# Finding a crystal with a set electron affinity among films that contain silicon

Out of 10 films that contain silicon, we wanted the one whose electron affinity is 2.38 eV, give or take 0.07 eV. Each candidate was calculated in turn with r2SCAN, using the unnamed code. The crystal structures themselves had been relaxed beforehand with a different method, PBEsol.

Previous calculations provide the band gap of all candidates, as follows:

```
candidate	crystal structure	film	band gap (eV)
TaSiC2(11-20)	P3m1	6.4 Å	0.294
SiGeSn(11-20)	P3m1	8.3 Å, H-capped	1.290
Si2Ge3Sn(11-20)	P3m1	8.1 Å, H-capped	1.409
Si9C(11-20)	R3m	3.7 Å	0.769
Si2Ge4Sn3C(100)	Imm2	4.0 Å	0.524
Si5Ge3C2(010)	Cm	7.1 Å	0.302
HfSiO4(100)	Pmn2_1	7.5 Å	4.037
Hf2VSi3C6(11-20)	–	10 Å, V at the surface	0.563
Sc2Si2O7(110)	C2/m	10.1 Å	4.800
Si4Ge3SnC2(010)	Cm	3.6 Å	1.037
```

For films that contain silicon, earlier results suggest a trend: the band gap and the electron affinity tend to move in opposite directions, so those with a larger band gap mostly have a smaller electron affinity. This guides which one to pick.

I started with TaSiC2(11-20), which gives 3.95 eV. That is too high, so the next candidate should have a larger band gap: HfSiO4(100), with a band gap of 4.037 eV. It gives 2.42 eV. That is close enough to 2.38 eV, so the search stops with this crystal.